We wish to know the pressure at which the lattice parameter a of BeCdSi2P4 (I-4) comes to 5.206 Å, give or take 0.010 Å. Calculations with PET-OMat-S, carried out in UPET, will settle the question. The settings at which a run can be made are 0, 4, 8, 12 and 16 GPa, and none besides.

The first run, at 0 GPa, gives 5.405 Å.
As the current value is too high and pressure usually shortens the lattice parameters, the search moves to 8 GPa. This gives 5.261 Å.
Drawing a straight line through the two most recent results, we expect the target near 11.1 GPa. We therefore run at 12 GPa, the closest setting to hand, and obtain 5.205 Å.
This meets the target of 5.206 Å within the tolerance, and the search ends after three runs.

The runs described above are listed in the table below, in the order in which they were carried out.

| pressure (GPa) | a (Å) |
|---|---|
| 0 | 5.405 |
| 8 | 5.261 |
| 12 | 5.205 |